Which strain along [1-100] under uniaxial stress brings the volume per atom of MoS2 (R3m) to 17.81 Å³, within 0.02 Å³? Calculations with PET-MAD-S 1.6+D3(BJ) in UPET can answer this. Runs are possible at -2, -1, 0, +1 and +2 % and at no other settings.

At +2 %, the calculation gives 18.02 Å³. At this point the result is too high. It is known that stretching a crystal usually gives it more volume, so the search moves to +1 %. This gives 17.91 Å³.

A straight line through the last two runs reaches the target at about +0.1 %. The nearest available setting is 0 %, which gave 17.81 Å³. This lies within the tolerance, so the search ends here.